The goal was to identify which of 16 crystals that contain iridium has a Debye temperature of 359.9 K to within 6.0 K. For this purpose, the Debye temperature was calculated with PET-OMat-S in UPET, one candidate after another.

The following table gives, for each candidate, the volume per atom known from earlier calculations.

```
candidate     structure  volume per atom (Å³)
AlCuIr2            P3m1                13.938
PtIrWMo            Pmmm                15.232
Co6PtRh4Ir           P1                12.851
Al6PtRh4Ir       P4/mmm                13.758
TiIrSi2            Pmmm                13.874
Ir3TeSe5             Cm                20.882
TiNi6Ir2Si3          Pm                12.084
TiTaIrMo          F-43m                15.893
Ir3Ru2Si10       I4/mmm                15.544
Al4CuIr5         P4/mmm                13.617
NbIr3        Cu3Au type                15.163
PdIr             P4/mmm                14.776
Ir2RuSi6         I4/mmm                15.594
Ni3IrSi4             Cc                12.807
Al4NiPtIrRu        Pmmm                13.441
Al4RhIr3          Im-3m                13.650
```

Since earlier results for crystals that contain iridium show that a lower Debye temperature is mostly found where the volume per atom is larger, the search was directed accordingly.

The initial calculation, for Co6PtRh4Ir, gives 389.9 K. This is above the target, so we turned to a crystal with a larger volume per atom, namely AlCuIr2 (13.938 Å³), which gives 366.8 K. The value exceeds the target, and we therefore selected PdIr, whose volume per atom of 14.776 Å³ is larger. Its calculation gives 357.7 K. This candidate is accordingly the crystal in question, which brought the search to an end.